Here we search for the pressure that gives GaN (wurtzite) a c-axis thermal expansion coefficient at 300 K of 3.66 ×10⁻⁶/K, to within 0.20 ×10⁻⁶/K. The calculations are done with PET-OMAD-S, using UPET. Only the following settings are open to us for calculations: 0, 4, 8 and 12 GPa. Any answer must come from one of these.

Our first calculation is at 0 GPa, and the result is 5.49 ×10⁻⁶/K. A value that is too high at an extreme setting narrows the search a good deal: only the settings on one side are left. Following this, we move on to 8 GPa. The calculation gives 3.58 ×10⁻⁶/K. We have reached 3.66 ×10⁻⁶/K within the tolerance, and the search ends here. If we want exactly 3.66 ×10⁻⁶/K, interpolating between the runs gives a setting of about 7.66 GPa.